The target is a minimum direct gap of 2.331 eV for Ba2TiSnO6 (Fm-3m), within 0.010 eV. The setting to vary is biaxial strain in the (001) plane. Each run uses PBE in SIESTA. The settings at which a calculation may be performed are restricted to -0.8, 0, +0.8 and +1.6 %.

The first result is 2.435 eV. It comes from the run at 0 %.

The value is too high. With one run, the direction is open. A second run at +1.6 % yields 2.242 eV.

A straight line through the last two runs reaches the target at about +0.86 %. The nearest available setting is +0.8 %. It gives 2.334 eV.

The target is met within the tolerance. That ends the search after three runs.